For Cu6SeS5 (P3m1), a density of 5.03 g/cm³ is targeted, with a tolerance of 0.01 g/cm³. The pressure is varied, and each setting is calculated with PBE in the unnamed plane-wave code. The available runs cover the settings 0, 1.5, 3 and 4.5 GPa. No other setting can be run.

The first run, at 1.5 GPa, gives 4.94 g/cm³. The value obtained so far was too low. It is known that pressure raises the density. The next run therefore used 3 GPa, on the side this points to. It gave 5.03 g/cm³. With this result, the target of 5.03 g/cm³ is met within the tolerance. The search is complete.